The aim here is to find the thickness of a film with (111) faces at which the density of states near the Fermi level of ZrIr3 (Cu3Au type) comes to 0.96 states/eV per atom, within 0.01 states/eV per atom. Each step is a PBE calculation run in VASP. Since calculations could be done at 6.9, 9.2, 11.5 and 13.8 Å only, the question must be answered among these values.

The search opens with a run at 9.2 Å, which gives 1.12 states/eV per atom. This is too high, and a single run does not tell us which way to move, so a second run is made at 6.9 Å. It gives 1.20 states/eV per atom. That moved us away from the target, so we go to the other side, to 11.5 Å, and obtain 1.02 states/eV per atom. Moving in the same direction again, to 13.8 Å, gives 0.96 states/eV per atom. Since this is within the tolerance of the target value, the search is complete after four runs.